The aim is to find the thickness of a film with (11-20) faces for which MgCdSeS (P3m1) has a band gap of 2.953 eV, with a tolerance of 0.040 eV. Each run is a calculation with HSE06@PBE in GPAW 26.7.0. All crystal structures were first relaxed with PBEsol, and the calculations were then done on those structures. Results can be looked up for the settings 4.2, 8.3, 12.5 and 16.7 Å, but not for any intermediate setting.

The first run, at 4.2 Å, gives 3.719 eV. The first run was made at an extreme setting, and the result was above the target. Only one side of the range is left to try. With 12.5 Å the value is 3.081 eV. Right direction, not far enough. The next run is at 16.7 Å, which gives 2.968 eV. The result lies within the tolerance, and no further runs are needed.